### Screening crystals that contain oxygen for a specified effective electron mass

The effective electron mass of 13 crystals that contain oxygen is calculated one candidate at a time, with PBEsol in VASP, until one reaches 0.511 mₑ within 0.060 mₑ. The structures used here were relaxed with PBE in advance. Earlier calculations give the band gap for each candidate, as follows.

```
candidate      structure  band gap (eV)
CsCa2Nb3O10       P4/mmm          1.545
LaSc2AlO6           P3m1          2.974
Sr2ZrHfO6         P4/mcc          3.745
BaSrHfTiO6          Pmmm          2.252
HfSi4Ge2SnO16         C2          3.679
Zn2GaIn3O8            Cm          0.708
NbVZnCdO7             P1          2.807
SrCaTiSnO6           I-4          2.846
SrHfAl2O6         P4/mmm          2.057
Zr2TiSiO8            I-4          3.035
In2Si2O7            C2/m          2.618
Ge2CO6              C222          2.965
Ta2O5               Pbam          2.916
```

Within crystals that contain oxygen, earlier results show band gap and effective electron mass mostly rising together, a larger band gap with a larger effective electron mass. This guides the search.

1. The search starts with Sr2ZrHfO6, which gives 0.672 mₑ.
2. Too high. Next is a crystal with a smaller band gap: Zr2TiSiO8, at 3.035 eV. It gives 2.381 mₑ.
3. Contrary to the rule of thumb, the result for Zr2TiSiO8 moved away from the target, which shows that band gap is not all that counts. Since the value lies above the target, we turn to a crystal with a smaller band gap, namely Zn2GaIn3O8 with 0.708 eV, and obtain 0.144 mₑ.
4. The result lies below the target, so CsCa2Nb3O10 is tried next, as its band gap is larger (1.545 eV). It gives 0.439 mₑ.
5. The last two results, joined by a straight line, suggest a band gap of about 1.749 eV. The nearest candidate still available is SrHfAl2O6 at 2.057 eV. It gives 0.568 mₑ.

That is close enough to the target, and this crystal is the one looked for.